**Finding the thickness of a film with (11-20) faces that gives ZnCdO2 (P3m1) a target surface energy**

The search looks for the thickness of a film with (11-20) faces that brings the surface energy of ZnCdO2 (P3m1) to 0.58 J/m² within 0.01 J/m², using MACE-MPA-0 calculations in MACE. Each run must use one of the following settings: 5.1, 6.8, 8.4 and 10.1 Å.

A first run at 5.1 Å yields 0.68 J/m². Result of the first run, at the edge of the range: too high. The search therefore moves to the only side left and runs 6.8 Å, obtaining 0.61 J/m².

Not far enough yet. The run at 10.1 Å, further in the same direction, gives 0.58 J/m². The tolerance is met, which completes the search after three runs.